The question here is at which biaxial strain in its plane the film height of ZrHfS4 (single layer) reaches 2.940 Å, within 0.010 Å, and calculations with r2SCAN in VASP are used to answer it. Runs are possible at no settings other than -3, -1.5, 0, +1.5 and +3 %, so the question can be answered only to within the spacing of this set.

The search opens with a run at 0 %, which gives 2.890 Å. The value is below the target, and a single run leaves open which way to go. A further run is therefore made at -1.5 %, with the result 2.941 Å.

This meets the target 2.940 Å within the tolerance, which concludes the search after two runs. An interpolation between the runs places the point of exactly 2.940 Å at about -1.47 %.